Among 14 films that contain strontium, the aim is to find one with a surface energy of 0.363 J/m², within 0.070 J/m². The surface energy is calculated with PBEsol in VASP, one candidate at a time.

The table below lists the mean nearest-neighbour distance for each candidate. These values come from earlier calculations.

```
candidate        crystal structure    film  mean nearest-neighbour distance (Å)
SrCa4S5(11-20)                R-3m   4.0 Å                               2.6509
SrPb(010)                     Cmcm  18.3 Å                               3.2741
SrHfO3(100)                 I4/mcm   8.6 Å                               2.1022
Sr2VO4(001)                 I4/mmm  12.6 Å                               2.1009
SrZn2Sb2(10-11)              P-3m1  10.4 Å                               2.7635
Sr2CN2Cl2(010)                C2/m  10.6 Å                               2.0804
Sr2MgWO6(100)                 I4/m   5.6 Å                               1.9511
Sr2ScVO6(100)                 I4/m  11.1 Å                               1.9734
Sr4Se3S(10-10)                R-3m   6.3 Å                               2.8900
SrCd2Sb2(11-20)              P-3m1   9.4 Å                               2.9239
K5Sr2Bi3(100)               I4/mmm  11.5 Å                               3.4779
SrF2(010)                     Pnma   5.7 Å                               2.3553
SrB6(110)                    Pm-3m   5.9 Å                               1.8536
Sr2ZrHfN4(010)                C2/m   5.0 Å                               2.2463
```

Earlier results for films that contain strontium show that the mean nearest-neighbour distance and the surface energy mostly move in opposite directions. This trend guides the choice of candidates.

The search starts with SrCa4S5(11-20), which gives 0.809 J/m². The result is above the target. Moving to a larger mean nearest-neighbour distance leads to SrCd2Sb2(11-20), whose mean nearest-neighbour distance is 2.9239 Å. The calculation gives 0.526 J/m². Since the result is too high, a candidate with a larger mean nearest-neighbour distance is chosen. SrPb(010) has a mean nearest-neighbour distance of 3.2741 Å and gives 0.359 J/m². This is the crystal that was looked for. No further candidate needs to be examined.